**ScN (rock salt): change in volume per atom against pressure**

Search over pressure for ScN (rock salt). Goal: change in volume per atom = -4.141 % within 0.300 %. Runs: PBEsol, VASP. Runs are available only at 5, 10, 15 and 20 GPa.

Start at 15 GPa. Result: -6.014 %. To see which way to go from a value that is too low, run at 5 GPa. It gives -2.213 %. From a linear fit to the last two runs, target near 10.1 GPa. Closest setting 10 GPa gives -4.205 %. The result is close enough to -4.141 %. Search ends.